Among 10 crystals with the half-Heusler structure, a crystal with an effective hole mass of 0.33 mₑ, within 0.04 mₑ, was sought. Candidates were calculated one after another with LDA in VASP 6.6.1.

For each candidate, the band gap from earlier calculations is collected in the table below.

<table>
<tr><th>candidate</th><th>band gap (eV)</th></tr>
<tr><td>ZrPtGe</td><td>1.3</td></tr>
<tr><td>ScPdSb</td><td>0.3</td></tr>
<tr><td>HfPtSn</td><td>1.0</td></tr>
<tr><td>TiPtSn</td><td>0.8</td></tr>
<tr><td>ScPtSb</td><td>0.7</td></tr>
<tr><td>CeSeO</td><td>1.0</td></tr>
<tr><td>HfRhBi</td><td>0.5</td></tr>
<tr><td>CaLiBi</td><td>1.4</td></tr>
<tr><td>HfPtGe</td><td>1.2</td></tr>
<tr><td>YNiSb</td><td>0.3</td></tr>
</table>

Previous results for crystals with the half-Heusler structure indicated that the band gap and the effective hole mass mostly rose together, with a larger band gap usually meaning a larger effective hole mass. This informed the selection.

1. For the first candidate, ZrPtGe, the calculation gave an effective hole mass of 0.40 mₑ.
2. The result was too high. A candidate with a smaller band gap was therefore chosen, HfPtGe at 1.2 eV, and it gave 0.34 mₑ.

This crystal met the target within the tolerance, which concluded the search after two runs.